Using biaxial strain in the (001) plane to adjust the volume per atom of BaPtSi3 (I4mm)

The goal is a volume per atom of 18.65 Å³ for BaPtSi3 (I4mm), with a tolerance of 0.05 Å³. We vary the biaxial strain in the (001) plane and calculate each case with r2SCAN in the unnamed code. The available settings are limited to -4.5, -3, -1.5 and 0 %. Other settings cannot be computed.

At -1.5 %, the starting point, the value comes out as 19.34 Å³. Here the result is too high. Since stretching a crystal usually gives it more volume, we can tell where to look rather than guess. The next run uses -3 %, and it yields 18.98 Å³. From the last two points, a straight line predicts the target at roughly -4.4 %. At -4.5 %, the nearest available setting, we get 18.65 Å³. That value is near enough to the target, so we stop after three runs.